Finding a crystal with a set band gap among crystals that contain caesium

Among 14 crystals that contain caesium, the aim was a band gap of 4.0 eV to within 0.1 eV. Each candidate was calculated in turn with PBE in Quantum ESPRESSO 7.5. Earlier calculations had given the formation energy for every candidate, as listed below.

```
candidate    structure  formation energy (eV/atom)
Cs3IO         P6_3/mmc                       -1.31
CsRbNa2H4O4         Cm                       -1.25
Cs2LiPb3I9       P-3m1                       -0.98
Cs2CdF4         I4/mmm                       -2.52
CsW2O6           Fd-3m                       -2.15
CsYWMoO8          P3m1                       -2.52
Cs2PtCl6         Fm-3m                       -1.33
Cs2SnPbI6         P4/m                       -1.13
CsCaIBr2          Pmma                       -1.97
CsLi3F4          Pm-3m                       -2.30
Cs3KSe6             Cm                       -0.82
CsAu         CsCl type                       -0.32
CsTlICl           P4mm                       -1.39
Cs2SiF6          Fm-3m                       -3.16
```

For crystals that contain caesium, a higher formation energy had mostly come with a smaller band gap in earlier results, so the search followed that trend.

For the first candidate, Cs2PtCl6, the band gap came out as 2.0 eV. The value fell short of the target, so we moved to a lower formation energy and took CsLi3F4 (-2.30 eV/atom), which gave 3.5 eV. This was too low, so the next candidate had a lower formation energy: Cs2CdF4, at -2.52 eV/atom. It gave 4.0 eV. It met the target of 4.0 eV, so no further crystals were examined.